To find the pressure at which AlB3N4 (C2/m) has a band gap of 1.75 eV (within 0.02 eV), I ran PBE+D3(BJ) calculations in VASP. We can run the calculations at 0, 2, 4 and 6 GPa and at no other setting.

The first run, at 0 GPa, gives 2.03 eV. The first result, taken at the outermost setting, exceeded the target. The search can only move one way from there, so 2 GPa followed, giving 1.88 eV. The straight line through the two most recent points crosses the target at about 3.7 GPa. Running at 4 GPa, the nearest option, gives 1.79 eV. The change was in the right direction but fell short, so I continued to 6 GPa, which gives 1.70 eV. No available setting hits 1.75 eV within the tolerance. The target falls between 4 GPa and 6 GPa, and of these 4 GPa comes closest with 1.79 eV. Linear interpolation between them puts the target at roughly 4.9 GPa.